Single layers: search by in-plane Young's modulus

Among 13 single layers, we look for an in-plane Young's modulus of 122.17 N/m, within 6.00 N/m. One candidate at a time, PBEsol calculations in Quantum ESPRESSO give the in-plane Young's modulus.

For each candidate, we already know the mean nearest-neighbour distance from previous calculations. The table collects these values.

```
candidate  mean nearest-neighbour distance (Å)
WMoSe4                                  2.5173
BP                                      1.8478
Si                                      2.2418
WO2                                     2.0318
SnO2                                    2.1006
AlBP2                                   1.9621
GaN                                     1.8383
Sb2S3                                   2.6963
AlB2N3                                  1.5165
CdI2                                    2.9759
SnSe2                                   2.7102
MoO2                                    2.0204
BiClO                                   2.5547
```

For single layers, earlier results link a larger mean nearest-neighbour distance to a lower in-plane Young's modulus in most cases, and we pick candidates accordingly.

First comes WO2, with a result of 246.50 N/m. Since the value is too high, we try CdI2, which has a larger mean nearest-neighbour distance (2.9759 Å). It gives 24.35 N/m. From the last two points, a straight line gave about 2.5602 Å for the mean nearest-neighbour distance at the target. BiClO, with 2.5547 Å, was nearest among those left and gave 90.29 N/m. Fitting a straight line to the last two results gives about 2.3511 Å for the mean nearest-neighbour distance. The closest candidate left is Si (2.2418 Å), which yields 70.32 N/m. The result for Si moves away from the target, against the rule of thumb, so the mean nearest-neighbour distance does not decide everything. We need a higher result, so we take SnO2, with a smaller mean nearest-neighbour distance of 2.1006 Å. The calculation gives 123.40 N/m. That makes this crystal the one we want, and we stop here.